Among 12 crystals that contain lead, we seek one whose elastic constant C11 equals 250 GPa within 8 GPa. The elastic constant C11 is computed with PET-OMat-S in UPET 0.3.1, for a single candidate per run.

Earlier calculations already give the volume per atom for every candidate. These values are collected in the following table.

| candidate | structure | volume per atom (Å³) |
|---|---|---|
| GePb2C | P6_3mc | 26.1 |
| FeRu2Pb | Heusler | 15.9 |
| Si2SnPb5 | P3m1 | 36.0 |
| Si6PbC7 | I-4m2 | 11.4 |
| Cu2PbPN | P4/mmm | 16.4 |
| Mg2Pb3Se2S3 | R3m | 24.3 |
| Ge3Pb2C3 | P3m1 | 17.6 |
| HgPbBi2 | P4/mmm | 30.3 |
| Co3Pb2 | R-3m | 17.0 |
| CdPb3S4 | R-3m | 25.4 |
| La3Pb | Cu3Au type | 32.8 |
| Zr3Hf2Pb | P-6m2 | 23.6 |

The choice is guided by earlier results for crystals that contain lead. In those, crystals with a larger volume per atom mostly show a lower elastic constant C11.

For La3Pb, the first candidate, the elastic constant C11 is 55 GPa. That is too low, so a crystal with a smaller volume per atom is next: Ge3Pb2C3, with a volume per atom of 17.6 Å³. It gives 235 GPa. Joining the two latest results by a straight line, we expect the target near a volume per atom of 16.3 Å³. We take Cu2PbPN, whose volume per atom of 16.4 Å³ is nearest, and obtain 213 GPa. Cu2PbPN does not follow the rule of thumb: its result lies further from the target. This shows that the volume per atom is not all that matters. The search continues. Since we are below the target, we move to a smaller volume per atom. FeRu2Pb, at 15.9 Å³, gives 253 GPa. The search is complete: this is the crystal we were after, found after four runs.